## Search among crystals of three elements for a target Young's modulus

Among 8 crystals of three elements, a crystal with a Young's modulus of 21.87 GPa, within 5.00 GPa, is sought. Each Young's modulus comes from an r2SCAN+rVV10 calculation in the unnamed code, done one candidate after another.

Each candidate's mean nearest-neighbour distance, known from earlier calculations, is given in the following table.

\begin{tabular}{lr}
\hline
candidate & mean nearest-neighbour distance (Å) \\
\hline
WMoSe6 (Amm2) & 2.38 \\
GaInSe2 (P6\_3mc) & 2.55 \\
PbTiO3 (cubic perovskite) & 2.12 \\
CaPb3I8 (P-3m1) & 3.18 \\
Sn3I5Br (P3m1) & 3.14 \\
ReTeS (R3m) & 2.49 \\
Ca4P2O (I4/mmm) & 2.52 \\
Mg3SnO (Pm-3m) & 2.35 \\
\hline
\end{tabular}

Earlier results for crystals of three elements show that those with a larger mean nearest-neighbour distance mostly have a lower Young's modulus, and this guides the choice.

Starting with Mg3SnO, the Young's modulus comes out as 133.39 GPa.

Since the result is too high, Sn3I5Br is chosen for its larger mean nearest-neighbour distance (3.14 Å). It gives 18.65 GPa.

With the target of 21.87 GPa met within the tolerance, this crystal is the one that was looked for.